At which biaxial strain in the (100) plane does the in-plane stress of Ti2SeS (Imm2) reach -4.14 GPa, within 0.40 GPa? Calculations with PBE in the unnamed code answer this question. Runs are restricted to -1.5, -0.75, +0.75 and +1.5 %, and no intermediate settings can be computed.

With the first setting, +0.75 %, the value is 1.96 GPa.

Because more stretching needs more tensile stress, a value that is too high calls for a move toward -0.75 %. The run there gives -2.00 GPa.

The last two runs, joined by a straight line, point to about -1.56 %. Taking the nearest setting, -1.5 %, gives -4.08 GPa.

Since the result falls within the tolerance of the target, the search ends.